At which pressure does the minimum direct gap of Ba2Bi2O5 (P2_1/c) equal 1.898 eV, within 0.007 eV? The question is answered by PBEsol calculations in VASP 6.6.1. Runs are restricted to the settings 0, 1.5, 3 and 4.5 GPa.

The first run, at 1.5 GPa, gives 1.942 eV. The value lies above the target. To establish the direction, a second run is made at 4.5 GPa, with the result 1.839 eV. The straight line through the two most recent points crosses the target at about 2.8 GPa. A run at 3 GPa, the nearest available setting, gives 1.902 eV. This result lies within the tolerance, and the search ended.

A complete list of the runs, in the order in which they were made, is given in the table below.

```
pressure (GPa)  minimum direct gap (eV)
1.5                               1.942
4.5                               1.839
3                                 1.902
```